Which of 9 crystals of four elements has a mean nearest-neighbour distance of 2.31 Å, within 0.02 Å? The mean nearest-neighbour distance is calculated with PBE in VASP 6.6.1, one candidate at a time. Candidates, with their mean atomic mass as already known:

```json
[
  {"candidate": "MnFeNi3Pd3", "structure": "P-4m2", "mean atomic mass (u)": 76},
  {"candidate": "ZrHfCN", "structure": "R3m", "mean atomic mass (u)": 74},
  {"candidate": "ZrRuPb2O6", "structure": "C2/m", "mean atomic mass (u)": 70},
  {"candidate": "CdRh2Ge2Pb", "structure": "Cm", "mean atomic mass (u)": 112},
  {"candidate": "MgMoPb2O6", "structure": "I4/m", "mean atomic mass (u)": 63},
  {"candidate": "Pb4Te2SeS", "structure": "Pm", "mean atomic mass (u)": 149},
  {"candidate": "Sc2InB3N6", "structure": "Amm2", "mean atomic mass (u)": 27},
  {"candidate": "Ba2NbFeO6", "structure": "Pmm2", "mean atomic mass (u)": 52},
  {"candidate": "ZrTi2TaSi4", "structure": "Pm", "mean atomic mass (u)": 60}
]
```

Earlier results for crystals of four elements show that those with a higher mean atomic mass mostly have a larger mean nearest-neighbour distance. This guides the choice of candidates.

Run 1: ZrRuPb2O6, with a mean nearest-neighbour distance of 2.14 Å. The result falls short of the target. Next comes MnFeNi3Pd3, whose mean atomic mass is higher at 76 u. Result: 2.62 Å. Too high. A crystal with a lower mean atomic mass is chosen, ZrHfCN (74 u), and gives 2.30 Å. The crystal meets the criterion, so no further candidate is needed. Total: three runs.